The aim here is to find the biaxial strain in the (001) plane at which MgAl2 (cubic Laves) attains a maximum zone-centre phonon frequency without LO shift of 297.88 cm⁻¹, to within 0.80 cm⁻¹. The answer comes from calculations with MACE-MPA-0, run in MACE 0.3.16. Within this study, a crystal can be computed at -0.75, 0, +0.75 and +1.5 % only.

A first calculation at +1.5 % yields 294.46 cm⁻¹. With the extreme setting of the first run giving too low a result, every remaining candidate lay on a single side of it. Of these, 0 % was tried next, and the calculation returned 302.25 cm⁻¹. A straight line through the previous two results meets the target at approximately +0.84 %. Running at the nearest available setting, +0.75 %, gives 297.49 cm⁻¹. This meets the target within the tolerance, and three runs were needed in all.

All runs mentioned in the preceding account appear in the table below, listed in the order in which they were performed.

```
strain (%),"max. phonon at Γ, no LO shift (cm⁻¹)"
1.5,294.46
0,302.25
0.75,297.49
```